For Si (diamond), the strain along [110] under uniaxial stress was sought at which the transverse strain equalled 0.29 % to within 0.03 %. All runs used revPBE in Quantum ESPRESSO 7.5. Runs were possible only at -1.5, -0.75, +0.75 and +1.5 %.

The search started at +0.75 %, which gave −0.15 %.

Because a crystal that is stretched in one direction usually shrinks across it, and because the value so far was too low, the search continued with −0.75 %. This run gave 0.15 %.

A linear estimate from the last two results put the target at about −1.45 %. The run was made at −1.5 %, the closest setting, and gave 0.29 %.

The result met the target of 0.29 % within the tolerance, so no further runs were made.